# Choosing among crystals with the rock-salt structure by their maximum zone-centre phonon frequencies without LO shift

Which of 11 crystals with the rock-salt structure has a maximum zone-centre phonon frequency without LO shift of 131 cm⁻¹, within 20 cm⁻¹? The maximum zone-centre phonon frequency without LO shift is calculated with WC in Quantum ESPRESSO, one candidate at a time. For each candidate the mean nearest-neighbour distance is already known from earlier calculations:

```
candidate  mean nearest-neighbour distance (Å)
CsCl                                     3.457
NaBr                                     2.976
CsBr                                     3.608
AgBr                                     2.839
PbSb                                     3.132
HfN                                      2.253
KBr                                      3.288
NbC                                      2.229
RbBr                                     3.433
CsI                                      3.833
TaC                                      2.225
```

Among crystals with the rock-salt structure, a larger mean nearest-neighbour distance mostly goes with a lower maximum zone-centre phonon frequency without LO shift, according to earlier results. We use this to choose the next candidate.

1. First, KBr is calculated. The result is 108 cm⁻¹.
2. This is too low, so the next candidate should have a smaller mean nearest-neighbour distance: PbSb, with 3.132 Å. It gives 82 cm⁻¹.
3. The rule of thumb fails for PbSb, whose result moved away from the target. So the mean nearest-neighbour distance is not the whole story. We continue the search. To bring the value up, we pick a crystal whose mean nearest-neighbour distance is smaller: NaBr, at 2.976 Å. The result is 135 cm⁻¹.

So NaBr is the crystal we were looking for. Its value of 135 cm⁻¹ meets the target after three runs.